Which of 13 crystals of space group P4/mmm has a mean nearest-neighbour distance of 2.0043 Å, within 0.0400 Å? To find out, the mean nearest-neighbour distance is calculated with PBEsol in Quantum ESPRESSO for one candidate at a time.

The following table gives the mean atomic mass, known already, for all candidates.

| candidate | mean atomic mass (u) |
|---|---|
| Sr2VAlO6 | 34.9 |
| MnNiH4 | 19.6 |
| HfTiSn2O6 | 56.0 |
| SrLa | 113.3 |
| NbAl2Ni4Mo | 59.7 |
| V2FeRu | 64.7 |
| AlPbS2F | 63.5 |
| Ru2Pb2O5 | 77.4 |
| SrCoPO2 | 41.9 |
| ZrTiSn2O6 | 47.3 |
| Ba6SbPN2 | 100.5 |
| HfMoSi4 | 64.5 |
| FeCo2Pd | 70.0 |

Among crystals of space group P4/mmm, a higher mean atomic mass has mostly gone together with a larger mean nearest-neighbour distance in earlier results, and the search makes use of this.

Calculated first, HfTiSn2O6 has a mean nearest-neighbour distance of 2.1231 Å. This is too high, so a crystal with a lower mean atomic mass comes next: ZrTiSn2O6, with 47.3 u. It gives 2.1374 Å. Contrary to the rule of thumb, ZrTiSn2O6 lies further from the target than the previous candidate. The mean atomic mass alone does not decide the outcome, and the search goes on. With the last value too high, SrCoPO2 is taken next, as its mean atomic mass (41.9 u) is lower. The calculation yields 2.2114 Å. Against expectation, the calculation for SrCoPO2 leads away from the target. Since the mean atomic mass does not account for everything, more candidates have to be tried. Since the value exceeds the target, the search moves to Sr2VAlO6, whose mean atomic mass of 34.9 u is lower. Its result is 2.0184 Å. Since this falls within the tolerance, the search is complete and this crystal is the answer.